### Target formation energy within crystals that contain bismuth

Among 9 crystals that contain bismuth, one with a formation energy of −0.69 eV/atom within 0.08 eV/atom is sought. rMS-RPBEl calculations in VASP, one candidate at a time. The volume per atom of the candidates, from earlier calculations:

```
candidate,structure,volume per atom (Å³)
Bi4TeSeO4,Cmmm,19.77
Ba2BiPO6,Fm-3m,13.90
Ba2BiSbO6,R-3,16.17
Ga3InBBi5,R3m,31.58
MgBi2O6,C2/m,14.48
Ba2BiAsO6,Fm-3m,14.96
BaBiO3,R-3,17.12
Sn3Bi,I-42d,28.96
YBi,CsCl type,29.40
```

For crystals that contain bismuth, earlier results link a larger volume per atom mostly to a higher formation energy. The choice of candidates follows this.

1. First candidate: Sn3Bi, 0.02 eV/atom.
2. The value is above the target, so the next candidate has a smaller volume per atom. This is Bi4TeSeO4 (19.77 Å³), which gives −0.74 eV/atom.

Close enough to −0.69 eV/atom, so this is the crystal sought.